Target: in-plane stress of Mg5HgTe2Se3S (Cm) equal to −1.4 GPa within 0.1 GPa, varying biaxial strain in the (100) plane. Method PET-MAD-S 1.6, code UPET. There are no runs outside -2.4, -1.2, +1.2 and +2.4 %, so intermediate settings cannot be checked.

First run, at −1.2 %: −0.7 GPa. The value so far is too high. Since more stretching needs more tensile stress, the next setting to try is −2.4 %, which gives −1.5 GPa. The target was −1.4 GPa, and this result is within the tolerance, which ends the search. For exactly −1.4 GPa, interpolation between the runs gives about −2.25 %.